The question for BN (wurtzite) is at which strain along [0001] under uniaxial stress its elastic constant C33 reaches 922.4 GPa, within 20.0 GPa. I am answering it with PBEsol calculations in Quantum ESPRESSO 7.5. My runs are restricted to 0, +1.2, +2.4 and +3.6 %.

My first calculation was at 0 %. The result is 1047.1 GPa. Since the first value, taken at one end of the available settings, was too high, the remaining candidates all lie on a single side. Next comes +2.4 %, and it gives 886.4 GPa. With the target bracketed by 0 % and +2.4 %, I chose +1.2 % between them. The result is 970.0 GPa. No setting meets the tolerance. The target of 922.4 GPa lies between the results for +1.2 % and +2.4 %, which are neighbours among the available settings, but neither result is close enough. The closer of the two is +2.4 %, at 886.4 GPa. A straight line between the two results reaches the target at about +1.9 %.